I wanted to know at which pressure the minimum direct gap of AlB3N4 (Pmm2) reaches 2.725 eV, within 0.010 eV. I answered this with calculations using optB88-vdW in CP2K 2026.2. I had relaxed the crystal structures with PBE+D3(BJ) before these calculations. Only the settings 0, 2, 4 and 8 GPa are open to calculation here.

At 4 GPa, the first run gives 2.814 eV. This is above the target. To learn which way to go, I made a second run at 0 GPa and obtained 2.977 eV. A straight line through the two latest runs points to about 6.2 GPa. The nearest available setting is 8 GPa, where I obtained 2.720 eV. That result lies close enough to the target of 2.725 eV, and the search stops after three runs.